## Finding the strain along [111] under uniaxial stress at which Al2Au (antifluorite) reaches a wanted uniaxial stress

I search for the strain along [111] under uniaxial stress at which the uniaxial stress of Al2Au (antifluorite) comes to 1.221 GPa, accepting a deviation of 0.100 GPa. Each run is an optB88-vdW calculation in SIESTA 5.4.2. For the calculations, I am limited to -1, -0.5, +0.5 and +1 %.

My first calculation is at +0.5 %, and the result is 0.674 GPa. So far the value is too low. From physics, more stretching needs more tensile stress. I therefore continue with +1 %, and the result is 1.281 GPa. The result lies within the tolerance, and I end the search. For exactly 1.221 GPa, interpolation between my runs gives about +0.951 %.